### Which of the crystals of space group Imm2 has the wanted volume per atom?

The goal is a volume per atom of 29.742 Å³, within 0.900 Å³. The candidates are 12 crystals of space group Imm2. We calculate them one after the other with PBEsol, using VASP 6.6.1.

Below is the mean atomic mass of each candidate. These values are already known.

```
candidate   mean atomic mass (u)
TiVWN3                        54
Hg2PbTe2Se                   157
Cd2HgTe2Se                   127
Zn2PbTe2Se                   112
AlGaBP3                       33
Mg2SnH2O5                     25
YTaW2Mo2                     138
Cd5TeSe4                     101
Al5As2P3                      38
Cd2PbTe2Se                   128
InB2PN2                       33
Al4BAs5                       49
```

For crystals of space group Imm2, earlier results show that a higher mean atomic mass mostly goes with a larger volume per atom. We use this to pick the next candidate. Candidate 1 is Cd2HgTe2Se. We get a volume per atom of 32.357 Å³. The result is too high. Next comes a crystal with a lower mean atomic mass. We take Zn2PbTe2Se (112 u) and get 31.067 Å³. From the last two points, a straight line suggests a mean atomic mass near 97 u. We take Cd5TeSe4, which has 101 u. The result is 29.342 Å³. The search ends here, after three runs. This is the crystal we looked for.